Runs at different values of the pressure were performed with Tersoff in LAMMPS in order to bring the lattice parameter a of Si5Ge3 (Cmm2) to 7.70 Å, within 0.01 Å. Runs are possible at 0, 2, 4 and 6 GPa only, and no other settings were considered.

Starting at 0 GPa, the calculation yields 7.81 Å. Because pressure usually shortens the lattice parameters, and the current value is too high, the search was moved to 2 GPa. There, 7.75 Å was obtained.

The straight line through the two latest values crosses the target at roughly 3.7 GPa. Accordingly, 4 GPa is chosen as the nearest available setting, and 7.70 Å is obtained. The target value, 7.70 Å, is thus reached within the tolerance, and the search was stopped.